**Finding the pressure at which GaCo (CsCl type) reaches a chosen density of states near the Fermi level**

This part asks at which pressure the density of states near the Fermi level of GaCo (CsCl type) comes to 0.686 states/eV per atom, with a tolerance of 0.004 states/eV per atom. To answer this, calculations were run with PBEsol in FLEUR MaX-R8.1. A separate method, r2SCAN, was used to relax the crystal structures before these calculations were made. Only a fixed set of settings is available for the runs, namely 0, 5, 10, 15 and 20 GPa.

A first run is made at 0 GPa, and it gives 0.710 states/eV per atom.

Since the first result was too high and it came from the setting at the very end of the range, the search had to move in the only direction left. This led to 10 GPa, which gave 0.662 states/eV per atom.

Drawing a straight line through the last two results puts the target at about 5.0 GPa. The closest available setting is 5 GPa, and there the value is 0.684 states/eV per atom.

This meets the target of 0.686 states/eV per atom within the tolerance, and the search ends.